In this example we search for a value of the strain along [111] under uniaxial stress. At that value, the minimum direct gap of GaN (zinc blende) should be 1.615 eV, give or take 0.005 eV. We use PBEsol in VASP for every run. Keep in mind that only a few settings are available. They are 0, +0.5, +1 and +1.5 %.

The first run is at 0 %. It gives 1.728 eV. The first run sat at one end of the range of settings, and its result came out too high. That leaves settings on one side only. The next run, at +0.5 %, gives 1.693 eV. Let us use a straight line through the last two results. It suggests about +1.61 %. The closest setting we can run is +1.5 %. The result there is 1.618 eV. This value lies within the tolerance. The search ends after three runs.